### Density across crystals of space group P6/mmm: finding a match to the target

The aim is to find, among 12 crystals of space group P6/mmm, a crystal whose density is 5.14 g/cm³ to within 0.30 g/cm³. Each candidate is calculated in turn with r2SCAN using the unnamed code. The table below gives the mean atomic mass of each candidate, which is already available.

| candidate | mean atomic mass (u) |
|---|---|
| ZrB2 | 37.6 |
| HfAl2 | 77.5 |
| HfB2 | 66.7 |
| TiB2 | 23.2 |
| CaCu5 | 59.6 |
| TaP2 | 81.0 |
| IrSn | 155.5 |
| ZrTi3B8 | 26.8 |
| Ni6MoSi6 | 47.4 |
| VCo6Ge6 | 64.6 |
| ZrNbB4 | 37.9 |
| Cd2Bi | 144.6 |

For crystals of space group P6/mmm, earlier results show that the density is mostly higher where the mean atomic mass is higher, so the search follows that trend.

The first candidate is IrSn, and its density comes out at 13.04 g/cm³. Being too high, this calls for a candidate with a mean atomic mass that is lower. TiB2, at 23.2 u, gives 4.52 g/cm³. Drawing a straight line through the two most recent results suggests a mean atomic mass near 32.8 u, so the next candidate is ZrB2, with 37.6 u, which yields 6.07 g/cm³. Following a linear estimate based on the last two results, a mean atomic mass near 29.0 u should hit the target. Among the candidates left, ZrTi3B8 (26.8 u) is nearest and gives 4.94 g/cm³. Since this meets the target value 5.14 g/cm³, the search is finished.